A mean nearest-neighbour distance of 2.393 Å, within 0.030 Å, is wanted from one of 14 crystals of three elements. Calculations with MACE-MPA-0+D3(BJ) in MACE test the candidates one after another.

As a guide, here is the known mean atomic mass of every candidate.

```
candidate	structure	mean atomic mass (u)
MgZn2O3	P3m1	33.84
Al2SeS	P-3m1	41.25
BiVO4	I4_1/a	53.99
AlH3O3	P2_1/c	11.14
Ga3InTe4	P3m1	104.30
In8Se7S	R3m	93.96
SrHfO3	P4/mbm	62.82
In2CdSe4	I-4	93.99
BeHg4Te5	Imm2	144.94
In2HgTe4	I-4	134.38
GaIn3S4	P3m1	67.80
BaPSe3	P2_1/c	81.04
MgSnO3	P4mm	38.20
NaRhO2	R-3m	39.47
```

In crystals of three elements, a higher mean atomic mass tends to come with a larger mean nearest-neighbour distance. Earlier results show this, and it steers the next pick.

In2HgTe4 is tried first. Its mean nearest-neighbour distance is 2.819 Å. This lies above the target. We move to a lower mean atomic mass and pick In2CdSe4 (93.99 u). It gives 2.625 Å. A linear estimate from the last two points gives a mean atomic mass of about 45.69 u. Of those left, Al2SeS comes nearest, with 41.25 u. It gives 2.378 Å. This crystal fits. No further candidate is needed.